Picking a crystal by its effective hole mass from among crystals that contain lead

My aim was a crystal with an effective hole mass of 4.58 mₑ, within 0.03 mₑ, chosen from 11 crystals that contain lead. I calculated each candidate's effective hole mass in turn with PBEsol in FLEUR. Before choosing, it helps to look at the minimum direct gap of the candidates, which earlier calculations have already supplied. The table below gathers them.

```
candidate	minimum direct gap (eV)
Pb5Te4S (C2/m)	0.54
PbIF (P4/nmm)	1.83
ZrTiPb2O6 (Fm-3m)	2.43
ZrHfPb2O6 (I4/m)	2.22
ZnPbSe2 (P-4m2)	1.11
CsPbI2Cl (Pmmm)	2.28
MgPbS2 (Pmmn)	1.44
CsPbBr3 (cubic perovskite)	1.43
Ba3PbS4 (Pm-3m)	1.66
CaPbF4 (R-3m)	4.86
CsPbCl3 (cubic perovskite)	1.82
```

Earlier results offer a useful hint for crystals that contain lead. Those with a larger minimum direct gap mostly also have a larger effective hole mass, so I chose with that in mind.

The first candidate is CsPbCl3, and its effective hole mass comes out as 0.18 mₑ. The result is below the target, so I picked CaPbF4, whose minimum direct gap is larger at 4.86 eV. It gives 4.58 mₑ. This crystal fits the target of 4.58 mₑ, and I stopped there after two runs.